## Screening of crystals that contain tellurium for volume per atom

Which of 13 crystals that contain tellurium has a volume per atom of 19.58 Å³, within 0.40 Å³? The volume per atom is calculated for one candidate at a time with PBE+D3(BJ) in VASP. Each candidate's mean atomic mass, known in advance, is given below.

| candidate | mean atomic mass (u) |
|---|---|
| GaIn5Te2Se4 (Cm) | 101.24 |
| Sc2TeSeO (R3m) | 62.50 |
| Sb2TeSeS (P2_1/m) | 96.43 |
| Ta2PdTe2S4 (Cm) | 94.64 |
| YAgTeSe (R3m) | 100.84 |
| AlAuTeS (R3m) | 95.90 |
| BiSb3Te3Se3 (Cm) | 119.40 |
| GaIn3Te4 (Cm) | 115.57 |
| NbTe2 (R3m) | 116.04 |
| TiWTe2Se2 (P3m1) | 107.47 |
| Pt4Te4Se3S (P3m1) | 129.97 |
| Sn4Te2Se5S (P3m1) | 96.41 |
| Mo2TeSeS2 (R3m) | 77.10 |

In earlier results for crystals that contain tellurium, those with a higher mean atomic mass mostly showed a larger volume per atom. Candidates are chosen with this in mind.

1. The first candidate, Pt4Te4Se3S, gives a volume per atom of 21.36 Å³.
2. The value is too high. NbTe2 is calculated next, because its mean atomic mass of 116.04 u is lower. The result is 25.27 Å³.
3. NbTe2 moves the result away from the target, so more than mean atomic mass matters. To lower the result, Ta2PdTe2S4, with a lower mean atomic mass of 94.64 u, is calculated next: 20.92 Å³.
4. To lower the result, Mo2TeSeS2, with a lower mean atomic mass of 77.10 u, is calculated next: 19.36 Å³.

It is thus the crystal sought, found after four runs.